The question: at which biaxial strain in the (001) plane does the density of BaHf2PbO6 (P4/mmm) reach 9.49 g/cm³, within 0.02 g/cm³? We answer it with PBEsol calculations in VASP 6.6.1. Only -1.6, -0.8, 0, +0.8 and +1.6 % can be used as settings.

At 0 %, the first run gives 9.39 g/cm³.

We try −0.8 % next, because the value is too low and stretching a crystal usually lowers its density. The run gives 9.50 g/cm³.

The tolerance is met, and no further run is needed.